Here we have 13 crystals of space group Cc, and we look for one with a mean nearest-neighbour distance of 2.73 Å, within 0.03 Å. The mean nearest-neighbour distance is calculated for one candidate at a time with r2SCAN in VASP.

The table below lists the mean atomic mass of each candidate, which we already know.

| candidate | mean atomic mass (u) |
|---|---|
| Cu2HgSiTe3Se | 102.2 |
| SiGeSnO6 | 35.0 |
| Li2SnTe3 | 85.9 |
| SiGeSnS6 | 45.8 |
| AgHgPS3 | 72.6 |
| TaNb3P4 | 72.9 |
| MgInSiN3 | 34.9 |
| SiO2 | 20.0 |
| Ge3Sn | 84.1 |
| In2S3 | 65.2 |
| ZnSnSbP | 84.2 |
| TiRuO3 | 39.4 |
| WSnO5 | 54.6 |

Here is a helpful pattern from earlier results: among crystals of space group Cc, the mean atomic mass and the mean nearest-neighbour distance mostly rise together. So we let the mean atomic mass guide our choice. For Ge3Sn, the first one we try, the mean nearest-neighbour distance is 2.51 Å. To bring the value up, we go to a crystal with a higher mean atomic mass: Li2SnTe3, at 85.9 u. This gives 2.74 Å. That is the crystal we wanted. The search ends here.